# Dependence of the mean nearest-neighbour distance of SrCa (CsCl type) on the share of Sr replaced by La

Which share of Sr replaced by La brings the mean nearest-neighbour distance of SrCa (CsCl type) to 3.705 Å, within 0.010 Å, was established by successive PBE calculations with SIESTA. Calculations are available only at 0, 25, 50, 75 and 100 %, so the search is confined to these settings.

Starting at 50 %, the calculation gives 3.783 Å. This is too high, and a single run does not show in which direction to move, so a second calculation is made at 0 %. It gives 3.908 Å.

According to a linear estimate from the last two runs, the target lies near 81 %. At 75 %, the nearest setting available, the calculation yields 3.740 Å. From the last two runs, a linear estimate puts the target at roughly 91 %. The closest setting that can be used is 100 %, where the value is 3.702 Å. That result falls within the tolerance, which brought the search to an end.